**Determination of the pressure that sets the density of states near the Fermi level of Pd (fcc)**

Target: a density of states near the Fermi level of 1.971 states/eV per atom for Pd (fcc), within 0.004 states/eV per atom. Variable: pressure. Method: rSCAN in Quantum ESPRESSO. The geometries had been relaxed with PBEsol before the present calculations. Only the settings 0, 2, 4, 6 and 8 GPa are accessible to the calculations.

Run 1 is made at 8 GPa. Result: 1.934 states/eV per atom. The first run used the outermost setting and gave a value that is too low. Only settings on one side remain, so the next run uses 6 GPa. It gives 1.953 states/eV per atom. By a linear estimate through the last two points, the target lies at about 4.1 GPa. The next run uses 4 GPa and yields 1.973 states/eV per atom. The result matches 1.971 states/eV per atom within the tolerance. The search ends here.